Using MACE-MPA-0+D3(BJ) in MACE, we calculate the volume per atom of 15 crystals of two elements one after the other until one of them comes within 0.700 Å³ of 13.261 Å³. Below are the candidates together with their known mean atomic mass.

```
candidate	mean atomic mass (u)
InSe (Pnnm)	96.90
MgI2 (CdI2 type)	92.70
SrS (rock salt)	59.84
SnO2 (P3_221)	50.24
MoN2 (P-6m2)	41.32
BaO (rock salt)	76.66
ZrO2 (Pca2_1)	41.07
CrBr2 (C2/m)	70.60
Sn3As4 (P-43m)	93.69
SiS2 (Ibam)	30.74
SiC (zinc blende)	20.05
InO (I4/mmm)	65.41
SrC2 (C2/c)	37.21
Si3N4 (P6_3/m)	20.04
Zr3N4 (Fd-3m)	47.10
```

Among crystals of two elements, a higher mean atomic mass mostly goes with a larger volume per atom, according to earlier results. This guided which candidate to try next. First we calculate MoN2 and obtain 9.264 Å³. The result is below the target. We therefore pick SnO2, whose mean atomic mass is higher at 50.24 u, and obtain 15.815 Å³. The next candidate is chosen with a straight line through the last two results, which meets the target at a mean atomic mass of about 46.76 u. This is closest to Zr3N4 (47.10 u), which gives 13.508 Å³. This crystal is the one the search was after. Finding it took three runs in total.